Using SIESTA 5.4.2 with PBEsol, we search for the biaxial strain in its plane that gives PtSn2Se2S4 (single layer) an ionisation energy of 6.091 eV, accepting any result within 0.010 eV of this value. Within the present set of calculations, the setting can take only the values -1.6, -0.8, 0, +0.8 and +1.6 %, and values in between are not accessible.

We begin at +0.8 %, where the calculation yields 6.211 eV. Because the value is too high and the direction of the change is not yet known, a second calculation is carried out at 0 %, giving 6.152 eV. Drawing a straight line through the two most recent results, we estimate that the target is reached near −0.83 %. We therefore run at −0.8 %, the closest available setting, and obtain 6.091 eV. Since this falls inside the tolerance, the search ends, after three runs in total.